The task is to find which of 10 crystals that contain lutetium has a band gap of 0.42 eV, to within 0.09 eV. Calculations with PBE in PySCF 2.15.1 give the band gap of one candidate at a time. The structures we use had previously been relaxed with a different method, PBEsol. The known mean atomic mass of the candidates is collected in the following table.

```
candidate     structure  mean atomic mass (u)
LuAl2BiO6         Fm-3m                  53.4
LuW6Sn6          P6/mmm                 153.1
TbLuFe4           F-43m                  92.9
LuPt3        Cu3Au type                 190.1
LuAlN2           P4/mmm                  57.5
LuPO4            P6_222                  45.0
LuPtBi     half-Heusler                 193.0
LuZnAgP2           P3m1                  82.0
KLuSn2O6         P4/mmm                  54.7
LuRuB             P-62m                  95.6
```

Earlier results for crystals that contain lutetium show that those with a higher mean atomic mass mostly have a smaller band gap, and this guides the choice of the next candidate.

The search starts with KLuSn2O6, whose band gap comes out at 1.30 eV.

That is too high, so the next candidate has a higher mean atomic mass: LuZnAgP2, at 82.0 u. It gives 0.40 eV.

This crystal fits the target of 0.42 eV, and the search concludes after two runs in total.